Among 9 crystals of space group Amm2, we searched for one with a formation energy of -2.576 eV/atom, within 0.070 eV/atom, calculating one candidate at a time with ABINIT 10.8.3 at the PBEsol level. Earlier calculations provide the volume per atom for every candidate, as summarized below.

```
candidate  volume per atom (Å³)
BaTi2SnO6                12.594
TaVIn2O8                 14.161
NaNbO3                   12.370
NaLiTa2O6                12.185
RbNbO3                   13.495
KNbS3                    23.024
K2TaNbO6                 12.674
NaTa2AgO6                12.223
Al3GaAsP3                21.027
```

In earlier results for crystals of space group Amm2, crystals with a larger volume per atom mostly had a higher formation energy as well, which guides the selection here.

We began with TaVIn2O8, whose formation energy comes out as -2.163 eV/atom. As the result is too high, NaLiTa2O6 was taken next because of its smaller volume per atom, 12.185 Å³, and it gives -2.695 eV/atom. A linear estimate from the last two results places the target near a volume per atom of 12.627 Å³. The closest remaining candidate is BaTi2SnO6, with 12.594 Å³. It gives -2.790 eV/atom. Contrary to the rule of thumb, the result for BaTi2SnO6 moved away from the target, which shows that the volume per atom alone does not determine the outcome. With the result below the target, we turned to RbNbO3, whose volume per atom of 13.495 Å³ is larger, and found -2.539 eV/atom. The search therefore ends with this crystal, which is the one that was sought.